## A minimum direct gap target and a screen of crystals that contain caesium

To find a crystal among 9 crystals that contain caesium with a minimum direct gap of 3.639 eV (within 0.200 eV), I calculated candidates one at a time using LDA in SIESTA. For each candidate, the mean nearest-neighbour distance is available from earlier calculations:

| candidate | structure | mean nearest-neighbour distance (Å) |
|---|---|---|
| Cs2AgBiBr6 | Fm-3m | 2.9499 |
| Cs2RbTaO8 | I-42m | 1.8594 |
| CsRbInAgCl6 | F-43m | 2.7284 |
| Cs2Ge2Br3Cl3 | Cm | 2.8043 |
| CsCdF3 | cubic perovskite | 2.3763 |
| CsZn4AsP2 | P4/mmm | 2.5576 |
| CsPbI3 | cubic perovskite | 3.3388 |
| CsAlO2 | Fd-3m | 2.1364 |
| CsNa2Bi | Heusler | 3.4538 |

The choice is guided by a trend seen in earlier results for crystals that contain caesium: a larger mean nearest-neighbour distance mostly goes with a smaller minimum direct gap.

I began with CsAlO2 and got a minimum direct gap of 4.641 eV. Since the result is above the target, I picked CsCdF3, with a larger mean nearest-neighbour distance of 2.3763 Å, and got 4.510 eV. With the last result too high, CsZn4AsP2 follows (mean nearest-neighbour distance 2.5576 Å, which is larger), and it gives 0.297 eV. After three runs, I have to report no hit. The guiding rule, together with what the runs gave, puts the mean nearest-neighbour distance of the wanted crystal between 2.3763 Å and 2.5576 Å, with 3.639 eV as the aim. No candidate left untried falls there. Nearest was CsCdF3, with 4.510 eV.